# Search among crystals of space group R3 for a target maximum zone-centre phonon frequency without LO shift

The question addressed was which of 9 crystals of space group R3 would have a maximum zone-centre phonon frequency without LO shift of 565 cm⁻¹ with a tolerance of 10 cm⁻¹. Calculations with PET-OMat-S in UPET 0.3.1 were performed on one candidate at a time. Values of the mean atomic mass, already known for every candidate, are given in the table below.

| candidate | mean atomic mass (u) |
|---|---|
| Ca2VBO6 | 23.8 |
| NiCuSn2O6 | 45.6 |
| SrFeSnAsO6 | 43.3 |
| TiMn2MoO6 | 35.0 |
| Pt4Bi7Sb | 197.1 |
| FeNi2SbO6 | 39.1 |
| NbMn2AlS6 | 42.2 |
| ScAl2RuO6 | 29.6 |
| LaTiBi2O6 | 70.1 |

Earlier work on crystals of space group R3 had shown a general tendency for a higher mean atomic mass to accompany a lower maximum zone-centre phonon frequency without LO shift, and the search followed this tendency.

1. FeNi2SbO6 was calculated first, and its maximum zone-centre phonon frequency without LO shift was found to be 634 cm⁻¹.
2. As the value exceeded the target, the next candidate was NiCuSn2O6, whose mean atomic mass was higher at 45.6 u. The result was 570 cm⁻¹.

With this result the search was complete, as the crystal met the target.